A target electron affinity among films that contain phosphorus

Among 13 films that contain phosphorus, we looked for one with an electron affinity of 3.9 eV, allowing 0.1 eV, and evaluated the candidates one by one with HSE06@PBE in GPAW 26.7.0. Before the calculations, the structures were relaxed with a different method, PBEsol.

Earlier calculations provide the band gap for the candidates, as summarised in the table.

```
candidate	crystal structure	film	band gap (eV)
B2PN(11-20)	–	7 Å, P at the surface	1.0
Al3Ga2As3P2(010)	Cm	7.9 Å	1.9
AlGa2P2N(100)	Imm2	7.2 Å	1.3
Al5As3P2(100)	Imm2	4.0 Å	2.8
In2PBr(100)	Pmn2_1	6.2 Å	0.6
Ta3P3S2O13(100)	–	10 Å, S at the surface	2.8
Al2InAs2P(010)	Cm	4.1 Å	2.6
Al4Ga2Sb3P3(11-20)	–	9 Å, P at the surface	1.2
Li3AgPCl(11-20)	R3m	7.1 Å	2.6
Pb2P2S7(001)	C2	14.6 Å	2.6
Al2BP3(100)	I-4m2	7.2 Å	1.0
B4PN3(010)	Cm	5.4 Å	3.8
Al3SbAsP(010)	Cm	4.1 Å	2.5
```

The choice is guided by earlier results for films that contain phosphorus, in which a larger band gap mostly came with a smaller electron affinity. The search began with Li3AgPCl(11-20), with a result of 2.4 eV. As this falls short of the target, we moved to In2PBr(100), a crystal with a smaller band gap (0.6 eV), which gives 4.3 eV. The value is above the target, and the next candidate therefore has a larger band gap. For Al4Ga2Sb3P3(11-20), with 1.2 eV, the result is 4.1 eV. Joining the last two results by a straight line suggests a band gap of roughly 1.8 eV. The closest remaining candidate is Al3Ga2As3P2(010), at 1.9 eV, which yields 3.9 eV. This is within the tolerance, so the crystal sought has been found after four runs.